## A search among crystals that contain hafnium for a given density

The aim is to identify, among 15 crystals that contain hafnium, one with a density of 10.56 g/cm³ within 0.30 g/cm³. The candidates are calculated one after the other with PET-MAD-S 1.6 in UPET 0.3.1.

Values of the mean atomic mass, known beforehand for every candidate, are collected in the following table.

| candidate | structure | mean atomic mass (u) |
|---|---|---|
| HfTi2NbSi4 | Pmm2 | 60 |
| HfTiMoN3 | Imm2 | 61 |
| Zr4HfCN4 | Imm2 | 61 |
| Hf2TaNbN4 | P-6m2 | 86 |
| HfPt4Ge | P-6m2 | 172 |
| Zr2HfTiO8 | Cm | 45 |
| ScHf3N4 | Pm-3m | 80 |
| KLaHfNbO6 | F-43m | 55 |
| Hf4TiC2N3 | R3m | 83 |
| ZrHfMo4N6 | P-3m1 | 61 |
| Hf3NbO8 | P-4m2 | 63 |
| ZrHf2Ta2N5 | Imm2 | 88 |
| HfWSiGeO8 | P-1 | 49 |
| Hf2TiNbN4 | Imma | 69 |
| HfGaP2F | P-6m2 | 66 |

The selection makes use of the observation, from earlier results for crystals that contain hafnium, that a higher mean atomic mass is mostly accompanied by a higher density.

The search begins with HfTiMoN3, and its density is found to be 9.63 g/cm³.

Since the value falls short of the target, a candidate with a higher mean atomic mass is chosen, namely Hf2TiNbN4 (69 u). The calculation yields 10.52 g/cm³.

This crystal meets the target of 10.56 g/cm³ within the tolerance and is thus the one that was sought. The search required two runs.